Tuning the lattice parameter c of MoS2 (R3m) through the pressure

Using VASP with PBE+D3(BJ), we search for the pressure at which the lattice parameter c of MoS2 (R3m) comes to 17.606 Å within 0.020 Å. We can run calculations at 0, 0.5, 1, 1.5 and 2 GPa, and at no other settings.

The first run, at 0 GPa, gives 17.961 Å. So far the value is too high. Since pressure usually shortens the lattice parameters, the next run moves to the side that this points to, with 1 GPa, and gives 17.713 Å. A linear estimate through the two most recent results points to about 1.43 GPa. At 1.5 GPa, the nearest setting available, we get 17.607 Å. The result falls within the tolerance, which completes the search in three runs.